Which of 10 crystals of space group C2/m that contain gold has a volume per atom of 19.8 Å³, within 0.3 Å³? Volume per atom is calculated for one candidate at a time with PBE in the unnamed plane-wave code. Mean atomic mass of the candidates, known in advance:

```
candidate   mean atomic mass (u)
Cr2CoAuO4                   53.0
AgAuPd2                    129.4
Cr2FeAuO4                   52.6
Cr2GaAuO4                   54.3
Ni3AuSn4                   106.0
LuZrAu4                    175.7
TlAu7O4                    137.3
BaAu2PbO4                  100.3
In4Au6SnBi                 164.1
NaAuO2                      63.0
```

Earlier results for crystals of space group C2/m that contain gold show that those with a higher mean atomic mass mostly have a larger volume per atom. This guides the choice of candidates.

The search starts with Cr2CoAuO4, which gives 11.6 Å³. The value is too low. TlAu7O4, whose mean atomic mass is higher at 137.3 u, is calculated next and gives 19.8 Å³. The crystal sought has been found, after two runs.